### Worked example: searching crystals that contain silver for a given Young's modulus

Among 8 crystals that contain silver, we search for one with a Young's modulus of 49 GPa within 1 GPa, calculating each candidate separately with PET-MAD-S 1.6+D3(BJ) in UPET. For each candidate, the formation energy from earlier calculations is listed here.

| candidate | structure | formation energy (eV/atom) |
|---|---|---|
| GaAgTeS | R3m | -0.4224 |
| AlCd2AgSe4 | I-42m | -0.7333 |
| CuAg3Br4 | P-43m | -0.4842 |
| AlCd2AgS4 | I-42m | -0.9159 |
| AlAgHg2Te4 | I-42m | -0.2944 |
| CdAg2SnTe4 | I-42m | -0.2419 |
| ScAg2BiS4 | P2/m | -0.9324 |
| AlCd2AgTe4 | I-42m | -0.4795 |

Among crystals that contain silver, earlier results show that the Young's modulus is mostly lower where the formation energy is higher. This rule guides the search.

We begin with AlCd2AgTe4 and obtain 37 GPa. Too low, then. Next is AlCd2AgSe4, whose formation energy of -0.7333 eV/atom is lower, and it yields 44 GPa. Next, a linear estimate gives a formation energy of about -0.9146 eV/atom, and AlCd2AgS4, with -0.9159 eV/atom, is the closest candidate left. It gives 49 GPa. This is the crystal we were looking for, so the search ends.